This search seeks the strain along [0001] under uniaxial stress for which SiGe (P-3m1) has a density of 4.00 g/cm³, with a tolerance of 0.01 g/cm³. Each run is a Tersoff calculation performed in LAMMPS 22 Jul 2025. Calculations are available only at the following settings: -4.5, -3, -1.5 and 0 %.

A first calculation is made at −4.5 % and returns 4.04 g/cm³. The result up to this point is too high. Given that stretching a crystal usually lowers its density, the setting −1.5 % is examined next. It gives 3.97 g/cm³.

A linear estimate from the two latest runs gives approximately −2.8 %. The nearest available setting is −3 %, where the result is 4.00 g/cm³. This is within the tolerance around the target, and no further runs are needed. The search required three runs in total.